## Finding the biaxial strain in the (0001) plane that sets the in-plane stress of TiNb3Al2C2 (P-3m1)

For TiNb3Al2C2 (P-3m1), the biaxial strain in the (0001) plane is changed until the in-plane stress is 3.20 GPa, within 0.70 GPa. All runs are done with PBE in VASP 6.6.1. Only the values -2, -1, +1 and +2 % can be sampled in the calculations.

A first run at +2 % yields 6.01 GPa. The value so far is too high. We know that more stretching needs more tensile stress. The next run therefore used -1 %. It gave -3.52 GPa. The last two runs, joined by a straight line, point to about +1.1 %. At +1 %, the nearest available setting, the result is 3.18 GPa. This result lies close enough to the target of 3.20 GPa. The search stops after three runs.